The aim is to find, by calculation with MACE-MPA-0 in MACE 0.3.16, the share of Sr replaced by Ba for which the density of Sr3Ca3Hg4 (Amm2) equals 5.99 g/cm³ within 0.01 g/cm³. Calculations are available at 0, 33.3, 66.7 and 100 % and at no other settings.

The search opens with a run at 66.7 %, which gives 5.93 g/cm³. Because one result cannot indicate the direction, and this one lies below the target, a second point at 0 % is calculated. It comes out at 5.81 g/cm³. Going in the opposite direction, to 100 %, gives 5.99 g/cm³, since the previous step had led the wrong way. Since this falls within the tolerance, the search is complete.

The complete sequence of runs, as carried out, is summarised in the following table.

```
share replaced (%)  density (g/cm³)
66.7                           5.93
0                              5.81
100                            5.99
```